The task is to pick out, from 9 crystals that contain aluminium, one with a minimum direct gap of 0.63 eV within 0.09 eV. The candidates are calculated singly with r2SCAN in VASP. The table below collects the mean nearest-neighbour distance of each candidate, taken from earlier calculations.

| candidate | mean nearest-neighbour distance (Å) |
|---|---|
| Sc2Al3InN6 (Amm2) | 2.0480 |
| TiAl2Ru (F-43m) | 2.6490 |
| YSc2AlN4 (C2/m) | 2.1977 |
| Al4GaAs5 (Cm) | 2.4552 |
| SrZrAl2O6 (P4/mmm) | 1.9791 |
| Al5SbAsP3 (R3m) | 2.4111 |
| Sc2AlGaN4 (P3m1) | 1.9789 |
| La2LuAlO6 (C2/m) | 2.0385 |
| AlGaTlP3 (P3m1) | 2.3971 |

Among crystals that contain aluminium, a larger mean nearest-neighbour distance has mostly gone with a smaller minimum direct gap in earlier results, so that is our guide here.

The search opens with SrZrAl2O6. Its minimum direct gap is 2.73 eV. That is too high, so we moved to a crystal with a larger mean nearest-neighbour distance: Al5SbAsP3, at 2.4111 Å. It gives 1.10 eV. Too high. Going to a larger mean nearest-neighbour distance, we tried Al4GaAs5 (2.4552 Å) and got 2.20 eV. With Al4GaAs5, the value went the wrong way. So the mean nearest-neighbour distance is only part of the picture, and we continue. To bring the value down to the target, we chose a crystal with a larger mean nearest-neighbour distance, namely TiAl2Ru at 2.6490 Å. The result is 0.62 eV. This is the one we were looking for, found after four runs.